Find, among 13 crystals that contain phosphorus, one with a Debye temperature of 243 K within 10 K. Each candidate is calculated in turn with MACE-MPA-0 in MACE 0.3.16.

From earlier calculations, the candidates have the following values of volume per atom.

| candidate | structure | volume per atom (Å³) |
|---|---|---|
| Ca4AsPO | I4mm | 22.803 |
| AlGa3PN3 | P3m1 | 13.281 |
| In2AsP | F-43m | 28.097 |
| GaAu5P | P4/mmm | 18.251 |
| Ta3Nb4P7 | C2/m | 15.702 |
| Al4AsP3 | I-42m | 21.285 |
| Mn4CoP | P4/mcc | 11.075 |
| SrIn2SbP | P6_3mc | 30.966 |
| Al3Ga2InP6 | Pm | 21.736 |
| GaRh5P | P4/mmm | 14.230 |
| Cs4Si2As3P | Cm | 34.993 |
| AlB2PN2 | I-4m2 | 9.304 |
| Ga2AsP | P-4m2 | 22.203 |

Use the trend found earlier for crystals that contain phosphorus: a larger volume per atom mostly means a lower Debye temperature.

First, Ta3Nb4P7. Its Debye temperature comes out as 394 K. The result is above the target, so we move to a larger volume per atom and take Al3Ga2InP6, at 21.736 Å³. Result: 419 K. Al3Ga2InP6 goes the wrong way, contrary to the rule of thumb. So volume per atom is not the whole story. We go on. Since the value is too high, In2AsP follows, its volume per atom being larger at 28.097 Å³. It yields 242 K. In2AsP meets the target with 242 K, after three runs.